The task was to find a crystal with a mean nearest-neighbour distance of 2.88 Å, within 0.05 Å, among 11 crystals of two elements. Calculations used PET-OMAD-S in UPET 0.3.1, one crystal after another. For each candidate, the mean atomic mass was known in advance. The table gives it.

```
candidate          mean atomic mass (u)
CaLa (P4/mmm)                        89
YGe3 (Cmcm)                          77
Zr5Sb4 (P6_3/mcm)                   105
AgAu (P4/nmm)                       152
V2O5 (C2/m)                          26
TiH2 (fluorite)                      17
ZnTe (P6_222)                        96
Ga3Fe (P4_2/mnm)                     66
MgS (NiAs type)                      28
ScHf3 (P6_3/mmc)                    145
Ta5As6 (P6_3/mcm)                   123
```

Earlier results for crystals of two elements showed a pattern. Those with a higher mean atomic mass mostly had a larger mean nearest-neighbour distance. This guided the choice.

The search began with MgS, which gave 2.60 Å. This was too low. We picked Ga3Fe, with a higher mean atomic mass of 66 u. The result was 2.35 Å. Against the rule of thumb, Ga3Fe took us further from the target. Clearly mean atomic mass was not the only factor. The search continued. Since the value is below the target, the search moves to a higher mean atomic mass. Ta5As6, at 123 u, yields 2.59 Å. The value fell short, so we moved to a higher mean atomic mass. AgAu, at 152 u, gave 2.85 Å. That was within the tolerance, so this crystal was the one sought. No more crystals were tried.